# Finding the pressure that gives CaMg2Sb2 (P-3m1) a chosen elastic constant C12

Target: an elastic constant C12 of 48 GPa for CaMg2Sb2 (P-3m1), within 1 GPa, reached by adjusting the pressure. Method: PET-OMAD-S, in UPET. We can perform runs at 0, 2, 4, 6 and 8 GPa, but at no other settings.

Run 1 is made at 0 GPa. It gives 27 GPa. The starting setting was the most extreme one available, and the value it produced was too low. It follows that the answer must lie among the settings on one side only. The next step therefore takes 4 GPa, with the result 42 GPa. A straight line through the last two runs reaches the target at about 5.6 GPa. The nearest available setting is 6 GPa, which gives 47 GPa. That is within the tolerance, and no further run is needed.